Finding the biaxial strain in the (0001) plane for a set volume per atom in Zn2TeSe (P3m1)

Runs with PET-OMat-S+D3(BJ) in UPET 0.3.1 determine the biaxial strain in the (0001) plane at which Zn2TeSe (P3m1) has a volume per atom of 26.223 Å³, within 0.060 Å³. Only the settings 0, +1, +2 and +3 % are available for this search.

The initial setting is 0 %, and the result is 25.461 Å³. So far the result is too low, and stretching a crystal usually gives it more volume. The next run therefore uses +2 % and yields 26.201 Å³. With this result inside the tolerance, the search concludes after two runs.